### Screening films with (100) faces by ionisation energy

Which of 11 films with (100) faces has an ionisation energy of 7.8 eV, within 0.1 eV? The ionisation energy is calculated with PBEsol in Quantum ESPRESSO 7.5, one candidate at a time.

For every candidate, earlier calculations provide the band gap, listed below.

\begin{tabular}{lrrr}
\hline
candidate & crystal structure & film & band gap (eV) \\
\hline
Ga3AsN2(100) & Imm2 & 3.4 Å & 2.30 \\
ScGaO3(100) & C2/m & 6.3 Å & 3.68 \\
GaNO4(100) & I-4 & 9.1 Å & 3.08 \\
LiTaO3(100) & Cmcm & 13.2 Å & 3.71 \\
Mg3Zn2O5(100) & C2/m & 8.7 Å & 0.17 \\
LiGaO2(100) & Pna2\_1 & 13.5 Å & 2.00 \\
CsHF2(100) & I4/mcm & 6.1 Å & 6.43 \\
Y2O3(100) & C2/m & 18.2 Å & 3.66 \\
ZnCdO2(100) & Pmn2\_1 & 5.1 Å & 1.02 \\
In2PN(100) & Pmn2\_1 & 3.8 Å & 1.53 \\
MgZn3O4(100) & Imm2 & 6.9 Å & 1.35 \\
\hline
\end{tabular}

Earlier results for films with (100) faces show that those with a larger band gap mostly have a higher ionisation energy, which helps guide the choice. First up is MgZn3O4(100), which gives 5.4 eV. Below target. Next is LiTaO3(100), chosen for its larger band gap (3.71 eV), and it gives 7.8 eV. This is the crystal we were looking for, found after two runs.